### Volume per atom of Zn2CdHgS4 (P3m1) as a function of biaxial strain in the (0001) plane

We look for the biaxial strain in the (0001) plane at which Zn2CdHgS4 (P3m1) has a volume per atom of 22.845 Å³. A deviation of up to 0.040 Å³ is accepted. Each run is a PET-OMAD-S calculation with UPET. Only the settings 0, +1, +2 and +3 % are available for runs.

We start at 0 %. The result is 22.002 Å³. The search stands at a value that is too low. It is known that stretching a crystal usually gives it more volume. Following that, the next setting is +1 %. It gives 22.286 Å³. From a linear estimate, the target lies at about +3.0 %. We pick +3 %, the nearest available setting, and get 22.838 Å³. This value is close enough to the target of 22.845 Å³. The search took three runs.